### In4SbP2N (R3m): choosing the biaxial strain in the (0001) plane to reach a target mean nearest-neighbour distance

This section describes a search: at which biaxial strain in the (0001) plane does the mean nearest-neighbour distance of In4SbP2N (R3m) come to 2.4593 Å, within 0.0005 Å? The calculations were done with PET-OMat-S, using UPET 0.3.1. The choice is limited to -0.5, 0, +0.5 and +1 %. Runs at other settings are not possible.

Our starting point is 0 %, which gives 2.4622 Å. The result so far is too high, and stretching a crystal usually moves its atoms apart. On that basis the search continues with −0.5 %, which returns 2.4590 Å. That is close enough to the target of 2.4593 Å, and the search stops after two runs.